The question is which of 9 crystals that contain scandium has a density of states near the Fermi level of 0.262 states/eV per atom, within 0.040 states/eV per atom. We calculate the density of states near the Fermi level for one candidate at a time, with PBE in CP2K. We took the crystal structures from an earlier relaxation with PBEsol. We already know the mean atomic mass of all candidates, as listed here.

<table>
<tr><th>candidate</th><th>mean atomic mass (u)</th></tr>
<tr><td>ScAlGa2O6 (P4/mmm)</td><td>30.74</td></tr>
<tr><td>ScTaCO (P-6m2)</td><td>63.48</td></tr>
<tr><td>ScNbNi2 (Pm)</td><td>63.81</td></tr>
<tr><td>Sc5Nb (Pmm2)</td><td>52.95</td></tr>
<tr><td>La2Sc2SiSn (I4mm)</td><td>85.75</td></tr>
<tr><td>LaScNiO4 (I4mm)</td><td>43.79</td></tr>
<tr><td>La2Sc2SiGe (I4mm)</td><td>78.07</td></tr>
<tr><td>La2ScRuO6 (P4/mmm)</td><td>51.98</td></tr>
<tr><td>La2Sc2SiPb (I4mm)</td><td>100.50</td></tr>
</table>

Earlier results for crystals that contain scandium show that those with a higher mean atomic mass mostly have a higher density of states near the Fermi level. This guides the choice of the next candidate.

Run 1: La2Sc2SiPb, which gives 1.373 states/eV per atom. The result is above the target. We therefore choose a candidate with a lower mean atomic mass, namely Sc5Nb (52.95 u), and obtain 1.416 states/eV per atom. Against expectation, the value for Sc5Nb moved away from the target. We keep in mind that the mean atomic mass is only a rough guide and carry on. Since we are above the target, we move to a lower mean atomic mass. LaScNiO4, at 43.79 u, gives 0.271 states/eV per atom. The search is complete: this is the crystal we were after, found after three runs.